Here it is shown how one of 8 crystals that contain fluorine can be found with a Fermi velocity within 0.1 ×10⁵ m/s of 2.2 ×10⁵ m/s. Each calculation is made with PBE+D3(BJ) in GPAW 26.7.0 and covers a single candidate.

The table below gives the mean nearest-neighbour distance for each candidate, as obtained in earlier calculations.

| candidate | structure | mean nearest-neighbour distance (Å) |
|---|---|---|
| AlAgNF | P3m1 | 1.9586 |
| TaNF | P3m1 | 2.0910 |
| TaPF | P3m1 | 2.3233 |
| InAgNF | P3m1 | 2.1867 |
| Cu2NF | P-4m2 | 1.9504 |
| AgF2 | fluorite | 2.3432 |
| TaSbF | P3m1 | 2.4925 |
| TaAsF | P3m1 | 2.4138 |

In earlier results for crystals that contain fluorine, crystals with a larger mean nearest-neighbour distance mostly showed a higher Fermi velocity. Candidates are therefore picked with this trend in mind.

The calculation is first made for InAgNF, giving 3.6 ×10⁵ m/s. This result is too high, so a crystal with a smaller mean nearest-neighbour distance is chosen next: TaNF, whose mean nearest-neighbour distance is 2.0910 Å. It gives 2.2 ×10⁵ m/s. With this crystal the target is reached, so no further candidates need to be calculated.